At what biaxial strain in the (0001) plane does PbSbAsO6 (P-31c) attain a volume per atom of 13.03 Å³, to within 0.03 Å³? Calculations with LDA in CP2K are used to answer this. Calculations are available only at the following settings: -2.4, -1.2, 0, +1.2 and +2.4 %.

A first calculation is made at 0 % and returns 13.32 Å³. The result up to this point is too high. Given that stretching a crystal usually gives it more volume, the setting -1.2 % is examined next. It gives 13.18 Å³. A straight line through the last two results reaches the target at about -2.5 %. The nearest available setting, -2.4 %, gives 13.04 Å³. The result lies within the tolerance, so the search is concluded.

The table that follows lists each of the runs described above, ordered as they were performed.

```
strain (%),volume per atom (Å³)
0,13.32
-1.2,13.18
-2.4,13.04
```